## The pressure required for a chosen band gap in NaNbSb2O6 (P4mm)

Our task is to locate the pressure that brings the band gap of NaNbSb2O6 (P4mm) to 1.551 eV, within 0.004 eV, by means of HSE06@PBE calculations in GPAW 26.7.0. The crystal structures used here had previously been relaxed with PBE+D3(BJ). Runs may be carried out at 0, 1, 2 and 4 GPa, and at no other settings.

The calculation at 0 GPa, our starting point, gives 1.637 eV.
The first run was made at the extreme setting, and the value obtained is too high. Only settings on one side remain, so 2 GPa is taken next. It gives 1.587 eV.
From a linear estimate based on the last two runs, the target should be reached at about 3.4 GPa. The run at 4 GPa, the nearest possible setting, gives 1.551 eV.
This value is close enough to 1.551 eV, and the search is complete after three runs.